## Finding the thickness of a film with (100) faces that gives WP2 (C2/m) a chosen density of states near the Fermi level

The question is which thickness of a film with (100) faces gives WP2 (C2/m) a density of states near the Fermi level of 0.54 states/eV per atom, with a tolerance of 0.01 states/eV per atom. Runs with PBE in Quantum ESPRESSO settle it. Our calculations admit no settings other than 3.7, 7.4, 11.2 and 14.9 Å.

The first run, at 14.9 Å, gives 0.44 states/eV per atom.

The search begins at one end of the available settings. The result lies below the target, which points the search inward. The run with 11.2 Å follows and gives 0.46 states/eV per atom.

The last step goes the right way but not far enough, so we move on to 3.7 Å. It gives 0.58 states/eV per atom.

The target lies between the results at 3.7 Å and at 11.2 Å, so we run next at 7.4 Å, between the two. It gives 0.54 states/eV per atom.

The result is close enough to the target of 0.54 states/eV per atom, so no further run is needed.

The table that follows records each of these runs, arranged in the order in which they took place.

| thickness (Å) | DOS within 0.2 eV of the Fermi level (states/eV per atom) |
|---|---|
| 14.9 | 0.44 |
| 11.2 | 0.46 |
| 3.7 | 0.58 |
| 7.4 | 0.54 |